The question to be answered is at which pressure the density of KCdF3 (cubic perovskite) reaches 4.5 g/cm³, within 0.1 g/cm³. It is answered by calculations with SevenNet-l3i5+D3(BJ) in SevenNet. It is assumed that runs are possible at 0, 3, 6 and 12 GPa and at no other settings.

First, the calculation is carried out at 3 GPa. The result is 4.1 g/cm³. It is known that pressure raises the density. With the current value too low, the setting is therefore moved to 12 GPa, and 4.5 g/cm³ is obtained. This value is accepted, as it lies within the tolerance of the target.